Biaxial strain in the (0001) plane as a control on the maximum zone-centre phonon frequency without LO shift of Ba2LaTaO6 (R-3)

This search looks for the biaxial strain in the (0001) plane that brings the maximum zone-centre phonon frequency without LO shift of Ba2LaTaO6 (R-3) to 796 cm⁻¹ within 2 cm⁻¹. All runs use PBEsol in the unnamed code. Only the settings -3, -2, -1 and 0 % were available for the runs.

The first run, at 0 %, gives 773 cm⁻¹. A value below the target came from the very first run, which used an extreme setting. Only the settings on the opposite side are left, and −1 % is tried next, giving 785 cm⁻¹. Drawing a straight line through the last two results puts the target at about −1.9 %. Of the available settings, −2 % is nearest, and it gives 795 cm⁻¹. This meets the target of 796 cm⁻¹: at −2 %, the value is 795 cm⁻¹, after three runs.